### Progress on adjusting share of W replaced by Ta to bring the lattice parameter a of WN (WC type) to a target value

Using PBEsol in VASP, we search for the share of W replaced by Ta that brings the lattice parameter a of WN (WC type) to 2.877 Å, accepting any result within 0.004 Å. We can run the calculation at 0, 33.3, 66.7 and 100 %, but not at settings between these values.

At 0 %, the starting point, the result is 2.846 Å. The first run already used the setting at the end of the range, and its value came out too low. Only settings on one side remain, so the next run used 66.7 %, which gave 2.905 Å. A straight line through the last two runs reaches the target at about 35 %. The nearest setting available is 33.3 %, and it gives 2.877 Å. The value is within the tolerance, and we stopped the search at this point, after three runs in total.